The aim was to find, among 9 crystals that contain mercury, a crystal whose mean nearest-neighbour distance equals 2.56 Å to within 0.01 Å. Each candidate was calculated in turn using vdW-DF3-opt1 in Quantum ESPRESSO.

The candidates and their known mean atomic masses are listed in the table below.

```
candidate    structure  mean atomic mass (u)
Cd2HgS3           P3m1                  86.9
HgSe          P6_3/mmc                 139.8
HgSe          wurtzite                 139.8
Cd2HgSe3          P3m1                 110.4
ZnHgSe2             Cm                 106.0
ZnHg3S4          P-43m                  99.4
HgSe       zinc blende                 139.8
Cd2HgTe3          P3m1                 134.7
HgSe         rock salt                 139.8
```

In previous work on crystals that contain mercury, crystals with a higher mean atomic mass were found for the most part to have a larger mean nearest-neighbour distance. This observation informed the order in which candidates were examined.

The initial candidate was ZnHg3S4, whose mean nearest-neighbour distance came out at 2.42 Å. With the result below the target, the search moved to Cd2HgTe3, whose mean atomic mass is higher at 134.7 u, and obtained 2.82 Å. A straight line through the last two results places the target at a mean atomic mass of about 111.8 u. Of the remaining candidates, Cd2HgSe3 (110.4 u) comes closest, and it gave 2.64 Å. The result lies above the target. The next candidate, ZnHgSe2, has a lower mean atomic mass (106.0 u) and gave 2.49 Å. On the basis of the results obtained so far and the rule that guided the search, the sought crystal should have a mean atomic mass between 106.0 u and 110.4 u. None of the untried candidates falls within this range. The closest value found was that of ZnHgSe2, at 2.49 Å.